Question: at which strain along [100] under uniaxial stress does Ta3NbO10 (Amm2) reach a band gap of 2.68 eV, to within 0.01 eV? The answer comes from PBEsol calculations run in the unnamed plane-wave code. The available runs cover 0, +0.5, +1 and +1.5 %, and nothing in between or beyond.

A first calculation at 0 % comes out at 2.71 eV. An extreme setting was tried first. The value there is too high. Only one direction is left open. Setting +1 % is run next. It yields 2.65 eV.

Going by a straight line through the last two runs, the target should be at about +0.50 %. Running at the nearest setting, +0.5 %, gives 2.68 eV. That result is within the tolerance, which ends the search.